# Determination of the pressure at which GePb3C2 (P3m1) attains a specified lattice parameter a

The lattice parameter a of GePb3C2 (P3m1) is to be brought to 3.691 Å, within 0.004 Å, by adjusting the pressure. Each run is a PBEsol calculation in the unnamed plane-wave code. Only the settings 0, 1, 2 and 3 GPa may be used for the runs.

At 0 GPa, the starting point, the result is 3.700 Å. Given that pressure usually shortens the lattice parameters, a value that is too high points towards 2 GPa. The run at that setting gives 3.659 Å. The results at 0 GPa and 2 GPa lie on either side of the target. A run at the intermediate setting 1 GPa gives 3.678 Å. Settings 0 GPa and 1 GPa, which are neighbours, give results either side of 3.691 Å, and neither lies within the tolerance, so no setting is found. The closest result is that of 0 GPa, namely 3.700 Å. A straight-line estimate puts the target at about 0.4 GPa.